Crystals that contain magnesium: locating a target effective electron mass

Calculations with vdW-DF-cx in SIESTA 5.4.2, done one candidate at a time, are used to find which of 12 crystals that contain magnesium has an effective electron mass of 0.375 mₑ within 0.050 mₑ. The crystal structures had been relaxed with PBEsol before these calculations. Earlier calculations give the band gap of each candidate, as listed below.

| candidate | band gap (eV) |
|---|---|
| CsMgBr3 (P6_3/mmc) | 4.39 |
| MgZnSe2 (P6_3mc) | 1.87 |
| Mg2SiSnN4 (I-4) | 2.27 |
| Mg8Se3S5 (P3m1) | 2.85 |
| Cs2MgCdBr6 (P-6m2) | 3.35 |
| Cs2MgCdBr6 (P-3m1) | 3.43 |
| MgZn2CdO4 (Amm2) | 0.79 |
| Mg2TiO4 (Imma) | 2.73 |
| MgGeN2 (Pna2_1) | 2.86 |
| MgTaNbO6 (P-42_1m) | 2.33 |
| Mg5TeS4 (I-4m2) | 1.79 |
| MgZn2CdS4 (R3m) | 1.84 |

Earlier results for crystals that contain magnesium show that those with a larger band gap mostly have a larger effective electron mass. This guides the choice among the candidates.

For MgZn2CdS4, the first candidate, the calculation gives 0.181 mₑ.

The value is below the target. A candidate with a larger band gap, Mg2SiSnN4 at 2.27 eV, gives 0.263 mₑ.

Linear estimate: a band gap near 2.86 eV. The closest remaining candidate is MgGeN2, at 2.86 eV, with a result of 0.243 mₑ.

Against expectation, the result for MgGeN2 moves away from the target, so band gap is not the only influence. With the result too low, Cs2MgCdBr6 (P-3m1) is chosen for its larger band gap of 3.43 eV. It returns 0.442 mₑ.

The last two points, taken on a straight line, suggest a band gap of about 3.24 eV. The best remaining match is Cs2MgCdBr6 (P-6m2), with 3.35 eV, and its result is 0.409 mₑ.

The search ends here, since this crystal meets the target of 0.375 mₑ.